The task is to find, among 15 crystals of space group P4/nmm, a crystal with a maximum zone-centre phonon frequency without LO shift of 271.18 cm⁻¹ to within 10.00 cm⁻¹. Each candidate is calculated in turn with PET-OMat-S in UPET 0.3.1. The candidates and their bulk moduli, known from earlier calculations, are listed below.

```
candidate  bulk modulus (GPa)
BaClF                      40
CoRuAs                    205
ScInN2                    177
CaFeSbF                    93
NbSiP                     173
CoAg2Sn                    93
NaSrP                      23
CoCu                      162
TaRuN                     285
TaNbN                     248
HfTiSi                    133
LaVBN                     134
YTiGa                      70
ThAl2Au2                  113
ZnCr4Ga                    78
```

For crystals of space group P4/nmm, earlier results indicate that the maximum zone-centre phonon frequency without LO shift is mostly higher where the bulk modulus is higher, and the search made use of this. Starting with LaVBN, the calculated maximum zone-centre phonon frequency without LO shift is 962.02 cm⁻¹. Since the result lies above the target, we turn to a crystal with a lower bulk modulus, namely NaSrP (23 GPa), which yields 260.38 cm⁻¹. Following a linear estimate of about 25 GPa for the bulk modulus, we choose BaClF, the closest remaining candidate at 40 GPa, and obtain 269.78 cm⁻¹. Since this result lies within the tolerance, the crystal is the one sought, and no further candidates were needed.